This search finds the share of Zr replaced by Sc for which ZrHfSiGe (Pmn2_1) reaches a volume per atom of 18.219 Å³, with a tolerance of 0.010 Å³. Runs use SevenNet-l3i5 in SevenNet. Calculations can be set up at 0, 25, 50, 75 and 100 % and at no other settings.

A first calculation at 100 % yields 18.333 Å³. The first run already used a setting at the end of the range, and its value came out too high. That leaves only the settings on one side of it, so the next run uses 50 %. It gives 18.217 Å³. This is close enough to 18.219 Å³. The search is complete. By interpolation, the setting for exactly 18.219 Å³ is about 50.9 %.